The aim is to find, among 10 crystals of space group R3m, one with an elastic constant C11 of 216.2 GPa, within 10.0 GPa. Candidates are calculated one by one with PBEsol in the unnamed plane-wave code. Known values of the volume per atom, from earlier calculations:

```
candidate	volume per atom (Å³)
MgZn4O5	11.79
AlGa4N5	11.20
MoSiC2	11.47
ZrTiGe	19.62
Be4CdSe2S3	17.12
Zn5Cd2Se7	23.92
GaInBiAs	30.10
SiGe4SnN8	10.21
Zn5Cd2Te7	29.63
Zn5Cd2S7	20.69
```

For crystals of space group R3m, earlier results link a larger volume per atom to a lower elastic constant C11 in most cases, which helps pick the next candidate.

MoSiC2 comes first. Its elastic constant C11 is 389.8 GPa.

That is too high, so the next candidate has a larger volume per atom: Zn5Cd2S7, at 20.69 Å³. It gives 107.8 GPa.

A linear estimate from the last two results gives a volume per atom of about 17.15 Å³. The closest remaining candidate is Be4CdSe2S3, with 17.12 Å³. It gives 134.0 GPa.

Since the value is too low, MgZn4O5 is tried next for its smaller volume per atom of 11.79 Å³. It gives 214.7 GPa.

A match. Search finished after four runs.